**The pressure at which InCuSe2 (P-4m2) reaches a target change in volume per atom**

At which pressure does the change in volume per atom of InCuSe2 (P-4m2) reach -2.328 %, within 0.100 %? This is answered by calculations with PET-MAD-S 1.6 in UPET. We can perform runs at 0.5, 1, 1.5 and 2 GPa, but at no other settings.

Run 1 is made at 2 GPa. It gives -3.099 %.

At the outer end of the range, the first run fell short of the target. This leaves one direction open, and the protocol continues with 1 GPa. The value obtained there is -1.618 %.

Assuming a straight-line dependence through the last two runs, the target would be met at about 1.48 GPa. At 1.5 GPa, the nearest available setting, the result is -2.371 %.

This is within tolerance: 1.5 GPa gives -2.371 %, close enough to -2.328 %. That concludes the search after three runs.